The aim is to find the biaxial strain in the (010) plane at which WMo2Si6 (C222) has a mean nearest-neighbour distance of 2.5481 Å, to within 0.0020 Å. The runs use PET-OMat-S in UPET 0.3.1. Calculations can be done at -1, -0.5, 0, +0.5 and +1 % and at no other setting.

The first run, at +0.5 %, gives 2.5722 Å. We are too high at the moment. Since stretching a crystal usually moves its atoms apart, −0.5 % is the sensible next step. It comes out at 2.5531 Å. That was the right way, though not far enough. A run further on, at −1 %, gives 2.5434 Å. No available setting hits 2.5481 Å. It lies between the results of the neighbouring settings −1 % and −0.5 %, and both miss the tolerance. Closest is −1 % at 2.5434 Å. By linear interpolation, the target would be reached at about −0.76 %.